Calculations (PBE, CP2K) are used to find at which biaxial strain in the (0001) plane the strain normal to the plane of LaPt5 (P6/mmm) equals −1.1 %, to within 0.2 %. Runs are possible only at the following settings: -3, -1.5, +1.5 and +3 %.

At −3 %, 2.2 % is obtained. Because a crystal that is stretched in a plane usually gets thinner across it, and the value obtained so far is too high, the search was moved to +1.5 %. This run gave −1.0 %. This meets the target of −1.1 % within the tolerance. No further runs were made.